Question: at which strain along [11-20] under uniaxial stress does the mean nearest-neighbour distance of LaY2ScO6 (R3) reach 2.1890 Å, within 0.0009 Å? We answer it with calculations using MACE-MPA-0 in MACE 0.3.16. The available settings are -2, -1, 0, +1 and +2 %. There are no runs at any other setting.

First run, at +2 %: 2.1989 Å.

We know that stretching a crystal usually moves its atoms apart. With the current value too high, that points to +1 %, and the run there gives 2.1978 Å.

Same direction, one step further: 0 %, with 2.1968 Å.

Right direction, too short a step. So we go on to -2 %, which gives 2.1868 Å.

The target is bracketed by -2 % and 0 %. The run at -1 %, between them, gives 2.1915 Å.

-2 % and -1 % are neighbouring settings, and the target of 2.1890 Å lies between their results. Neither result is within the tolerance, so no setting qualifies. The closest is -2 %, at 2.1868 Å. A straight line between the two results reaches 2.1890 Å at about -1.5 %.

The table lists every run described above, in the order in which they were made.

```
strain (%)  mean nearest-neighbour distance (Å)
2                                        2.1989
1                                        2.1978
0                                        2.1968
-2                                       2.1868
-1                                       2.1915
```